Using optB88-vdW in SIESTA, we search for the biaxial strain in the (010) plane at which BN (Fmm2) has a volume per atom of 8.43 Å³, to within 0.04 Å³. Calculations are available only at -3.6, -2.4, -1.2 and 0 %.

We begin at 0 %, which gives 8.89 Å³. It is known that stretching a crystal usually gives it more volume. As the result was too high, the search moved to -1.2 % and obtained 8.64 Å³.

From the last two runs, a linear estimate puts the target at about -2.2 %. The closest available setting is -2.4 %, which gives 8.42 Å³. The result meets the target of 8.43 Å³ within the tolerance, ending the search after three runs.